Our task is to find the pressure for which the effective electron mass of Zr2Al2O7 (C2/m) comes to 1.382 mₑ, allowing a deviation of 0.006 mₑ. The calculations are done with LDA in CP2K. Before these calculations, the structures had been relaxed with another method, r2SCAN. Only a fixed set of settings is available for the runs, namely 0, 4, 8 and 12 GPa.

The first run, at 0 GPa, gives 1.270 mₑ. With the starting setting at one extreme and its result too low, the remaining options all lay in one direction. Following that direction, 4 GPa was run next and gave 1.344 mₑ. That was a step the right way, yet too small. The next run is further on, at 8 GPa, and it yields 1.366 mₑ. The last two runs define a straight line, and it meets the target at about 10.9 GPa. Since 12 GPa is the nearest setting we can use, we run there and find 1.381 mₑ. This meets the target within the tolerance, and the search stops here. All together, four runs were made.

For reference, all of these runs are collected in the following table, in the order they were carried out.

```
pressure (GPa)  electron mass (mₑ)
0                            1.270
4                            1.344
8                            1.366
12                           1.381
```